For CdO (rock salt), which thickness of a film with (001) faces gives a density of states near the Fermi level of 0.11 states/eV per atom, to within 0.01 states/eV per atom? Calculations with PBEsol, run in the unnamed plane-wave code, will tell us. The runs are restricted to 4.7, 9.4, 14.1 and 18.8 Å, and no other settings can be used.

We start at 14.1 Å, which gives 0.19 states/eV per atom. This is too high. With only one run it is not clear which way to go, so a second run is made at 9.4 Å. It gives 0.16 states/eV per atom. The direction was right but the step too short, so we continue to 4.7 Å, which gives 0.11 states/eV per atom. This is within the tolerance, so the search stops here.